You wanted to know at which biaxial strain in the (0001) plane Al2In2SbN3 (P3m1) has a volume per atom of 16.1 Å³, to within 0.1 Å³. I ran rev-vdW-DF2 in VASP 6.6.1 at several settings to find out. Keep in mind that the calculations can only be done at -3, -2, -1 and 0 %.

I started at -1 %, which gave 16.4 Å³.

With the current value too high, and given that stretching a crystal usually gives it more volume, the sensible next step was -3 %. It produced 15.8 Å³.

From a linear estimate through the last two runs, the target should be at about -2.0 %. At -2 %, the nearest available setting, the result was 16.1 Å³.

This lands close enough to the target of 16.1 Å³, and the search ended after three runs.